### A scan over the biaxial strain in the (010) plane to reach a wanted density for Hf2SiSnO8 (Cmm2)

Using MACE 0.3.16 with MACE-MPA-0, we search for the biaxial strain in the (010) plane at which Hf2SiSnO8 (Cmm2) has a density of 7.610 g/cm³, to within 0.020 g/cm³. Runs can be done at -1.5, -0.75, 0, +0.75 and +1.5 %, but not at any setting in between or beyond.

Our starting point is -1.5 %, which gives 7.874 g/cm³. So far the value is too high. Since stretching a crystal usually lowers its density, the next setting to try is 0 %, which gives 7.688 g/cm³. From a straight line through the two latest results, the target should be reached at about +0.63 %. Running at +0.75 %, the nearest option, gives 7.598 g/cm³. That meets the target of 7.610 g/cm³. The search is complete after three runs.